### The biaxial strain in the (001) plane at which ZnCd3S4 (Pm) reaches a target strain normal to the plane

We search for the biaxial strain in the (001) plane that sets the strain normal to the plane of ZnCd3S4 (Pm) to 0.62 % within 0.06 %. Each run uses Stillinger-Weber in LAMMPS. Calculations are available only at -1, -0.5, +0.5 and +1 %.

The initial setting is +0.5 %. It yields -0.31 %. The result to date is too low. The next step follows from the fact that a crystal that is stretched in a plane usually gets thinner across it. Setting -1 % gives 0.63 %. It matches 0.62 % within the tolerance. The search ends after two runs.